Calculations with PBE in VASP were made for one candidate after another, to find among 11 crystals of space group Amm2 one with a density of 4.119 g/cm³ within 0.200 g/cm³. The candidates and their known values of mean atomic mass were as follows.

```
candidate      mean atomic mass (u)
Mn2SeSO8                      29.07
Zr4Zn2In2NiPd                 89.04
AlGa3As3P                     61.49
Al4Sb3As                      68.52
MnFeCoPd                      69.03
La2Be3As2P2                   57.41
Ta2Nb3N5                      71.07
Ta2Cu2P3Cl3                   68.83
Zr2HfTiSe8                    86.71
Ta2Nb3C5                      70.07
AlGaIn6Se8                    88.59
```

Among crystals of space group Amm2, a higher mean atomic mass had mostly gone with a higher density in earlier results, and the candidates were chosen accordingly.

MnFeCoPd was calculated first and gave 8.643 g/cm³. This was too high, so a crystal with a lower mean atomic mass came next: Mn2SeSO8, with 29.07 u. It gave 3.666 g/cm³. The result fell short of the target, and La2Be3As2P2, whose mean atomic mass was 57.41 u, was chosen for its higher mean atomic mass. It gave 4.098 g/cm³. La2Be3As2P2 gave 4.098 g/cm³, which met the target of 4.119 g/cm³, and the search ended after three runs.